Using SevenNet-0 in SevenNet, we searched for the share of Ag replaced by Pt that brings the density of TaAg4 (I4/m) to 11.63 g/cm³, with a tolerance of 0.40 g/cm³. The set of settings we were able to run comprises 0, 50, 75 and 100 % and nothing else.

At 75 %, the first calculation returned 17.84 g/cm³. The result lay too high. To learn which way to move, we ran a second calculation at 50 %, giving 15.77 g/cm³.

The last two runs, joined by a straight line, point to about 0 %. At 0 %, the nearest setting we could use, the calculation gave 11.37 g/cm³. That is close enough to the target of 11.63 g/cm³, and no further runs were needed.